The aim is to find the pressure at which BiSbSe3 (Cm) attains a lattice parameter a of 14.36 Å, to within 0.02 Å. Calculations with PET-OMat-S+D3(BJ) in UPET provide the answer. We restrict the runs to 0, 1.5, 3, 4.5 and 6 GPa, and no intermediate settings are computed.

We begin at 0 GPa and obtain 14.59 Å.
The search now has a value that is too high. Because pressure usually shortens the lattice parameters, it turns to 3 GPa, and this run produces 14.37 Å.
This meets the target of 14.36 Å within the tolerance, so no further runs are needed.